## A search over crystals that contain lead for a target band gap

Here is the question. Which of these 10 crystals that contain lead has a band gap of 1.361 eV, within 0.050 eV? We calculate the band gap one candidate at a time, with PBE in Quantum ESPRESSO. The geometries were fixed in advance. They had been relaxed with PBEsol.

One thing is known in advance: the mean atomic mass. This table gives it for each candidate.

| candidate | mean atomic mass (u) |
|---|---|
| Si2Ge3PbN8 (C2) | 42 |
| Sc2ZrPbO6 (P4/mmm) | 48 |
| MgPb3Se2S2 (Cm) | 108 |
| AuPb4 (Ccce) | 205 |
| Cd4Pb4SeS7 (Cm) | 99 |
| CdPtPb (half-Heusler) | 172 |
| BaTi2PbO6 (Pm) | 54 |
| SnPb3 (C2/m) | 185 |
| MoPb2 (P6_422) | 170 |
| Pb3SeS2 (P-3m1) | 127 |

Earlier results for crystals that contain lead show a trend. Those with a higher mean atomic mass mostly have a smaller band gap. We use this to guide the choice.

The search begins with CdPtPb. Its band gap is 0.000 eV. The result is too low, so the next mean atomic mass should be lower. BaTi2PbO6 has 54 u. It gives 1.952 eV. A linear estimate from the last two points says the mean atomic mass should be about 90 u. The closest remaining candidate is Cd4Pb4SeS7, with 99 u. Its result is 1.369 eV. Cd4Pb4SeS7 meets the target. It gives 1.369 eV. The search took three runs.